## Matching a desired mean nearest-neighbour distance within a set of crystals of space group Pm that contain germanium

Which of 9 crystals of space group Pm that contain germanium reaches a mean nearest-neighbour distance of 2.2606 Å, within 0.0200 Å? To answer this, I computed the mean nearest-neighbour distance of one candidate at a time with LDA in GPAW 26.7.0. For all candidates the mean atomic mass is available beforehand. I list it in the following table.

\begin{tabular}{lr}
\hline
candidate & mean atomic mass (u) \\
\hline
PdPt3Si3Ge & 106.1 \\
Si3GeSnC3 & 39.0 \\
Ni4Si3Ge & 49.0 \\
Ge3Sn3N8 & 49.0 \\
GeSnTe2 & 111.6 \\
Ni2Pd2Si3Ge & 60.9 \\
Pt4Si3Ge & 117.2 \\
PdIr3Si3Ge & 105.0 \\
Pd4Si3Ge & 72.8 \\
\hline
\end{tabular}

For crystals of space group Pm that contain germanium, previous results indicate that the mean nearest-neighbour distance is mostly larger when the mean atomic mass is higher. This guided my selection.

The first candidate was PdPt3Si3Ge, for which I obtained a mean nearest-neighbour distance of 2.4207 Å. The value exceeds the target. I therefore chose a candidate with a lower mean atomic mass, namely Pd4Si3Ge (72.8 u), and obtained 2.4202 Å. The result lies above the target, which calls for a lower mean atomic mass. I took Ni2Pd2Si3Ge, at 60.9 u, and its calculation gave 2.3353 Å. Since the result is above the target, the next candidate was Ni4Si3Ge, with a lower mean atomic mass of 49.0 u. This gave 2.2578 Å. This crystal is therefore the one I was looking for.